To find the biaxial strain in the (001) plane that gives CdSn2O5 (Cmcm) a mean nearest-neighbour distance of 2.0280 Å (within 0.0020 Å), we ran a series of PBE calculations in Quantum ESPRESSO 7.5. Only the settings -4.5, -3, -1.5 and 0 % can be used here, so any value in between has to be judged from these runs.

We start at 0 %. This gives 2.0768 Å. The current value is too high, and stretching a crystal usually moves its atoms apart. This points to -1.5 % as the next setting. The run gives 2.0594 Å. Fitting a straight line to the last two runs gives about -4.2 %. The nearest available setting, -4.5 %, yields 2.0279 Å. This falls inside the tolerance, so no further runs are needed. In total the search took three runs.